Which of 9 crystals that contain platinum has a maximum atomic spin moment of 0.9 μB, within 0.1 μB? The maximum atomic spin moment is calculated for one candidate at a time with PBE in VASP. All structures had first been relaxed with PBEsol. The properties were then calculated with another method. The following table gives the density of states near the Fermi level of the candidates, taken from earlier calculations.

| candidate | structure | DOS within 0.2 eV of the Fermi level (states/eV per atom) |
|---|---|---|
| Mn2Ni3Pt3 | Pmmm | 0.926 |
| MnFe3Co2Pt2 | Pmmm | 0.968 |
| MnFeCo3Pt3 | R-3m | 1.001 |
| Mn2FeCu4Pt | Pmm2 | 0.571 |
| Fe2CoPt2Ir3 | Pmm2 | 1.034 |
| MnFe3Ni2Pt2 | Pmmm | 1.004 |
| CeMg4Ag2Pt | R-3m | 1.552 |
| Co2Ni3Pt3 | Pmmm | 1.352 |
| MnGaPt | P6_3/mmc | 0.578 |

Among crystals that contain platinum, a higher density of states near the Fermi level mostly goes with a smaller maximum atomic spin moment, as earlier results show. We use this to choose among the candidates.

The first calculation is for Fe2CoPt2Ir3 and gives 2.9 μB. The value exceeds the target, so a crystal with a higher density of states near the Fermi level comes next. For CeMg4Ag2Pt, with 1.552 states/eV per atom, the result is 0.9 μB. The result for CeMg4Ag2Pt, 0.9 μB, meets the target. In total, two runs were made.